## Search among sheets that contain indium for a wanted effective electron mass

Calculations with rVV10 (unnamed code) were run on one candidate after the other to find which of 8 sheets that contain indium has an effective electron mass of 0.191 mₑ, with a tolerance of 0.010 mₑ.

The minimum direct gap of each candidate, known from earlier calculations, is listed in the following table.

| candidate | form | minimum direct gap (eV) |
|---|---|---|
| GaInS2 | single layer | 1.747 |
| InSbS | 2 layers | 1.317 |
| In2SiS3 | single layer | 2.263 |
| ScInTe3 | single layer | 0.622 |
| InS | 3 layers | 0.820 |
| InGeTe3 | 2 layers | 0.475 |
| HfIn2Se3 | single layer | 0.627 |
| In2SeS | 4 layers | 0.533 |

Earlier results for sheets that contain indium show that those with a larger minimum direct gap mostly have a larger effective electron mass. This trend guided the choice of candidates. To begin, GaInS2 is taken, giving an effective electron mass of 0.213 mₑ. As the value is above the target, InSbS is chosen next for its smaller minimum direct gap of 1.317 eV, and it gives 0.198 mₑ. Hence this crystal is the one being looked for, and no further candidates need to be examined.